Finding the pressure at which VCoB2 (I-4m2) reaches a target mean nearest-neighbour distance

I ask at which pressure the mean nearest-neighbour distance of VCoB2 (I-4m2) reaches 1.948 Å, within 0.001 Å, and answer this with PBEsol calculations in the unnamed code. Calculations were feasible at 0, 2.5, 5 and 7.5 GPa and at no other setting.

I start at 0 GPa and obtain 1.958 Å. At this point my result was too high. It is known that pressure usually brings the atoms closer together, so the next setting I chose was 2.5 GPa, and it yielded 1.953 Å. From a linear estimate based on the last two runs, I expect the target near 5.0 GPa. I run the closest available setting, 5 GPa, and obtain 1.948 Å. This matches the target of 1.948 Å within the tolerance, so I stopped the search after three runs.